Among 11 crystals that contain gallium, we looked for an effective electron mass of 0.09 mₑ to within 0.01 mₑ, calculating one candidate at a time with AM05 in SIESTA. The crystal structures had been relaxed with r2SCAN before these calculations. The table below lists the minimum direct gap of each candidate, taken from earlier calculations.

```
candidate          minimum direct gap (eV)
SrTiGa2O6 (R32)                      2.031
AlGaIn3P5 (Imm2)                     1.241
Sc3ZnGaCdO8 (R3m)                    2.729
AlGaB2N4 (R3m)                       3.728
ZnGaIn3CdO8 (R3m)                    1.283
GaAlP2 (Pmc2_1)                      1.589
ZnAl3GaCdO8 (R3m)                    2.954
Zn6Al3GaO12 (Cm)                     1.696
YScGaN3 (Imm2)                       1.511
ScAlGaInAs4 (Pm)                     0.696
Sc2GaInO6 (R3)                       3.249
```

Among crystals that contain gallium, a larger minimum direct gap had mostly gone with a larger effective electron mass in earlier results, and we chose candidates accordingly.

1. We started with Sc2GaInO6, which gave 0.43 mₑ.
2. Since the result was too high, we chose Zn6Al3GaO12, with a smaller minimum direct gap (1.696 eV). Its result was 0.26 mₑ.
3. Too high. The next candidate, AlGaIn3P5, had a smaller minimum direct gap of 1.241 eV and came out at 0.12 mₑ.
4. The value was above the target. We moved to a smaller minimum direct gap and took ScAlGaInAs4 (0.696 eV), which gave 0.09 mₑ.

This was the crystal we were looking for, so the search ended after four runs.